Calculations with r2SCAN+SOC in the unnamed plane-wave code were used to establish the pressure at which ThRh2 (P6_3/mmc) attained a volume per atom of 18.54 Å³, with a tolerance of 0.03 Å³. The grid of settings comprised 0, 1.5, 3, 4.5 and 6 GPa only.

A first calculation was made at 0 GPa and gave 18.90 Å³. The result was too high. It is known that pressure lowers the volume per atom. The search therefore moved to 3 GPa, and this run gave 18.56 Å³. The result met the target of 18.54 Å³ within the tolerance, so no further runs were made.